## Finding the share of Ta replaced by Zr that gives TaC (rock salt) a desired longitudinal speed of sound

The question addressed here is at which share of Ta replaced by Zr the longitudinal speed of sound of TaC (rock salt) reaches 7.79 km/s, within 0.06 km/s, and it is answered by PBEsol calculations in GPAW 26.7.0. Calculations are available only at 25, 50, 75 and 100 %, so the answer can be given only in terms of these settings.

Starting at 25 %, the first run returns 7.04 km/s. With the first run at one end of the range producing a value that was too low, only settings lying on one side were left to examine. Of these, 75 % came next, and the result was 7.79 km/s. Since this agrees with the target of 7.79 km/s within the tolerance, no further runs are needed.